# Locating a prescribed volume per atom within crystals that contain strontium

Which of 10 crystals that contain strontium has a volume per atom of 15.99 Å³, within 0.60 Å³? The volume per atom is calculated with MACE-MPA-0 in MACE 0.3.16, one candidate at a time. The candidates and their known mean atomic masses:

| candidate | structure | mean atomic mass (u) |
|---|---|---|
| BaSrGa4 | Pmmm | 84.0 |
| SrLa4PbO8 | Amm2 | 69.9 |
| SrRh2 | cubic Laves | 97.8 |
| SrSi | Pnma | 57.9 |
| SrB6 | Pm-3m | 21.8 |
| Sr3Ga2O6 | I4/mmm | 45.3 |
| SrSc2NbO6 | Pmc2_1 | 36.6 |
| Sr3La3Ga2O10 | Fmm2 | 54.4 |
| Sr2MnAlO5F | Pmmm | 35.6 |
| BaSrScSbO6 | R3 | 48.8 |

For crystals that contain strontium, earlier results link a higher mean atomic mass to a larger volume per atom in most cases. Candidates are chosen with this in mind. The calculation for BaSrScSbO6 comes first and yields 13.91 Å³. Too low. A crystal with a higher mean atomic mass is chosen, SrSi (57.9 u), and gives 27.63 Å³. Linear estimate from the last two results: a mean atomic mass of about 50.2 u. The closest remaining candidate is Sr3La3Ga2O10, at 54.4 u. Result: 14.86 Å³. Outcome: no crystal found. Taken together, the results and the search rule put the expected mean atomic mass between 54.4 u and 57.9 u. None of the candidates not yet computed falls in this interval. Closest value obtained: 14.86 Å³, for Sr3La3Ga2O10.